To find which of 13 crystals of space group P4/mmm reaches a formation energy of -2.756 eV/atom (within 0.100 eV/atom), I ran PBEsol in the unnamed plane-wave code on one candidate after another.

For each candidate, the mean nearest-neighbour distance is known from earlier calculations and is shown below.

\begin{tabular}{lr}
\hline
candidate & mean nearest-neighbour distance (Å) \\
\hline
WMoGe4 & 2.672 \\
HfAlPd6 & 2.729 \\
La6MgZn & 3.443 \\
Ca2TiCrO6 & 2.036 \\
MnFe3Ni12 & 2.459 \\
CoRuSi2 & 2.433 \\
ZnAgPt2 & 2.749 \\
ZrHf2NbN4 & 2.219 \\
Co2RuMo & 2.564 \\
Ba2CaTi3O9 & 2.110 \\
Y2NiSiS6 & 2.386 \\
TiZn2Ge & 2.680 \\
TaNb3 & 2.833 \\
\hline
\end{tabular}

Earlier results for crystals of space group P4/mmm suggest that the formation energy is mostly higher when the mean nearest-neighbour distance is larger. That guided my choice.

For WMoGe4, my first candidate, the formation energy is -0.139 eV/atom.

This is too high, so a crystal with a smaller mean nearest-neighbour distance is next: Ca2TiCrO6, with 2.036 Å. It gives -2.812 eV/atom.

That matches -2.756 eV/atom, so this is the crystal I was after, found in two runs.